Using UPET 0.3.1 and PET-OMAD-S, we search for the share of Ca replaced by Ba at which CaS (rock salt) reaches a shear modulus of 39.76 GPa within 0.80 GPa. Calculations are available only at the following settings: 0, 25, 50 and 100 %.

Starting at 100 %, the calculation yields 23.84 GPa.

Since the opening run sat at an end of the available settings and fell short of the target, the search can move in one direction only. The next candidate is 25 %, which yields 34.02 GPa.

Still short of the target, so we continue to 0 %, which gives 40.20 GPa.

Since this result is within the tolerance of the target, no further run is needed.

Between the runs, an interpolation puts exactly 39.76 GPa at roughly 1.8 %.